## Adjusting share of Au replaced by Ag to reach a target Poisson's ratio in Au8Sn (I4/mmm)

This entry records a search for the share of Au replaced by Ag at which Au8Sn (I4/mmm) has a Poisson's ratio of 0.4717, to within 0.0030. All runs use SevenNet-l3i5 in SevenNet. No settings other than 25, 50, 87.5 and 100 % could be computed in this series.

The first run, at 87.5 %, gave 0.4234. As the value is too low and the direction is not yet known, a second point was calculated at 50 %. The result was 0.4476. The last two results, joined by a straight line, indicate roughly 13 %. At 25 %, the closest setting, the result was 0.4733. The target is thus met within the tolerance, and the search concludes.

For reference, all runs are collected in the following table in chronological order.

| share replaced (%) | Poisson's ratio |
|---|---|
| 87.5 | 0.4234 |
| 50 | 0.4476 |
| 25 | 0.4733 |